Tuning the minimum direct gap of MgO (rock salt) by thickness of a film with (110) faces

This run series determines the thickness of a film with (110) faces at which the minimum direct gap of MgO (rock salt) reaches 2.03 eV, within 0.01 eV. Each run is an LDA calculation in CP2K 2026.2. Before these calculations, the structures had been relaxed with r2SCAN. Only the settings 6, 10.4, 14.9 and 19.3 Å are available for runs.

The starting setting is 6 Å. The calculated value there is 1.83 eV. With 10.4 Å, the second run gives 1.95 eV. It is chosen because the first run, made at the end of the range, gave a value that is too low. Only one side of the range was left to search. The direction was right, but the step was too small. A run at 19.3 Å, further along, follows. The result is 2.05 eV. The target lies between the results at 10.4 Å and 19.3 Å. The next run is at 14.9 Å, between these two settings. It gives 2.03 eV. This value lies within the tolerance. The search is complete after four runs.